Finding a wanted electron affinity among films with (110) faces

Among 12 films with (110) faces, I searched for one with an electron affinity of 1.30 eV, within 0.10 eV. The calculations used r2SCAN in VASP, one candidate per run. Before these calculations, the structures were relaxed with PBEsol. Each candidate's band gap is known from earlier calculations, as follows:

```
candidate      crystal structure                     film  band gap (eV)
BaTe(110)              rock salt                   19.7 Å            1.5
ScAlN2(110)               P4/mmm                    6.4 Å            1.7
ZrPtGe(110)         half-Heusler                   10.8 Å            0.2
AlP(110)                       –   10 Å, P at the surface            1.3
SiGe7(110)                  C2/m         13.0 Å, H-capped            0.8
RbKCl2(110)                    –   9 Å, Rb at the surface            5.2
In3SbAs2(110)                  –  13 Å, Sb at the surface            0.7
GaAs(110)            zinc blende                   10.1 Å            1.0
Y2Sc3N5(110)              I4/mmm                    9.3 Å            0.5
SnC(110)             zinc blende          5.3 Å, H-capped            2.6
BaZnF4(110)               Cmc2_1                   12.1 Å            5.3
AlAs(110)            zinc blende                    6.0 Å            0.5
```

Among films with (110) faces, a larger band gap mostly goes with a smaller electron affinity. That is what earlier results show. It guided my choice here. The first candidate is ZrPtGe(110). Its electron affinity comes out as 3.82 eV. The result is above the target. I moved to a crystal with a larger band gap, SnC(110) with 2.6 eV. It comes out at 2.25 eV. That is too high. So the next candidate has a larger band gap: RbKCl2(110), at 5.2 eV. It gives 0.75 eV. The short answer is that the search found nothing. In total it took three runs. Based on what we computed and on the search rule, the band gap we need lies between 2.6 eV and 5.2 eV. I went through the candidates we had not tried yet. None of them has a band gap in that range. The best we got was 0.75 eV, for RbKCl2(110).